## A target electron affinity among sheets that contain oxygen

Which of 10 sheets that contain oxygen reaches an electron affinity of 3.106 eV, within 0.100 eV? We answer by computing candidates in turn with r2SCAN in GPAW. Before computing these properties, we relaxed each structure with PBE. The following table lists the band gap of every candidate from earlier calculations.

```
candidate	band gap (eV)
CuAuO4F2	1.27
SnO2	3.15
GeSnO2	2.68
MgO	3.51
CuAuCl2O4	1.01
TaNbSe2O2	0.16
CuAuBr2O4	0.87
CdO	0.30
WO2	1.49
HfO2	5.42
```

Earlier results for sheets that contain oxygen show that a larger band gap mostly goes with a smaller electron affinity. This trend guides the choice of candidates.

1. Our first candidate, CuAuBr2O4, yields 5.983 eV.
2. The result is too high. We therefore pick a crystal with a larger band gap: MgO, at 3.51 eV. It gives 1.683 eV.
3. The last two results define a straight line. It meets the target at a band gap of roughly 2.64 eV. We take GeSnO2 (2.68 eV), the nearest candidate left, and obtain 3.073 eV.

The search is complete after three runs, as this crystal meets the target within the tolerance.